**Finding the biaxial strain in the (100) plane that gives SnO2 (rutile) the wanted minimum direct gap**

Which biaxial strain in the (100) plane gives SnO2 (rutile) a minimum direct gap of 0.799 eV, within 0.010 eV? Calculations with PBEsol in VASP 6.6.1 will tell us. Our options for the calculation are -0.75, 0, +0.75 and +1.5 %. Any answer has to be one of these.

At 0 %, the first calculation comes out at 0.876 eV. Higher than we want. A single run can't show the direction, so we take +1.5 % next and get 0.732 eV. Put a straight line through the last two results and it crosses the target around +0.80 %. The closest setting on offer is +0.75 %, which gives 0.801 eV. Here the result is inside the tolerance, and the search is done after three runs.